The question: which of 11 crystals of space group Pmm2 has an effective hole mass of 2.058 mₑ, within 0.030 mₑ? The effective hole mass is calculated with PBEsol in VASP 6.6.1, one candidate at a time.

The band gap of every candidate is known from earlier calculations. Here they are.

```
candidate    band gap (eV)
Si11Ge               0.430
AlGa5As3P3           1.218
Zr2ZnPbS6            1.278
AlGa3SbAs3           0.326
Zn2Cd4Te5Se          0.634
LiTi2AlO6            3.181
Al5BAs6              0.807
Mg3HgTe3S            1.071
ZrSiGe2O6            1.612
CsGeI2Br             0.537
Cd4Te3Se             0.470
```

Earlier results for crystals of space group Pmm2 show a trend. Those with a larger band gap mostly have a larger effective hole mass. We use this to guide the choice. We start with Mg3HgTe3S. The result is 0.317 mₑ. Too low. The next choice is LiTi2AlO6, whose band gap is larger, at 3.181 eV. Its result is 2.060 mₑ. The target was 2.058 mₑ. This crystal meets it, so the search stops here.